Calculations with LDA in PySCF 2.15.1 are used to search 8 crystals of two elements. The target is a maximum atomic spin moment of 4.970 μB, with a tolerance of 0.200 μB. One candidate is calculated at a time. Each structure had first been relaxed with a different method, PBE.

The table below gives the density of states near the Fermi level of each candidate, taken from earlier calculations.

```
candidate    structure  DOS within 0.2 eV of the Fermi level (states/eV per atom)
GdCo5           P6/mmm                                                        1.6
DyBi         CsCl type                                                        5.2
FeSi       zinc blende                                                        1.6
DyBi         rock salt                                                        3.5
FeSi          P6_3/mmc                                                        1.0
TbTe           WC type                                                        3.9
LaCo5           P6/mmm                                                        1.7
TmN          rock salt                                                        3.8
```

Among crystals of two elements, a higher density of states near the Fermi level mostly goes with a larger maximum atomic spin moment. We use this to guide the search.

1. We begin with TbTe. The result is 6.996 μB.
2. The value is too high. A lower density of states near the Fermi level is called for, so LaCo5 comes next (1.7 states/eV per atom). The result is 1.508 μB.
3. A linear estimate from the last two results points to a density of states near the Fermi level near 3.1 states/eV per atom. The closest candidate left is DyBi (rock salt), with 3.5 states/eV per atom. Its value is 4.952 μB.

This is the crystal we were looking for.